### Volume per atom of AlGaSe5 (I-4) as a function of pressure

We look for the pressure at which AlGaSe5 (I-4) has a volume per atom of 23.7 Å³, within 0.1 Å³. The runs use r2SCAN+D3(BJ)-ATM in the unnamed plane-wave code. The set of settings for which results can be obtained is limited to 0, 0.5, 1, 1.5 and 2 GPa.

A first calculation at 2 GPa returns 23.0 Å³. The value so far is too low. Since pressure lowers the volume per atom, the next run uses 1.5 GPa. It gives 23.3 Å³. The linear estimate from the last two runs is about 0.83 GPa. The next run is at the nearest setting, 1 GPa, and gives 23.7 Å³. The tolerance is met, so no further run is needed.